A target electron affinity of 3.690 eV, with a tolerance of 0.030 eV, is set for GeSn (zinc blende). The required thickness of a hydrogen-capped film with (110) faces is located by calculations with PBE+D3(BJ) in CP2K. Runs are restricted to 4.3, 6.5, 8.6 and 10.8 Å.

A first run is made at 10.8 Å and gives 3.953 eV. The first run was made at one end of the available settings, and its value was too high. Only settings on one side remain, so 8.6 Å was run next. It gave 3.803 eV. Since the target was approached but not reached, the next run is made further on, at 4.3 Å, giving 3.394 eV. A run at 6.5 Å follows, as the target lies between the results at 4.3 Å and 8.6 Å. The value obtained is 3.695 eV. This is within the tolerance, and the search ends after four runs.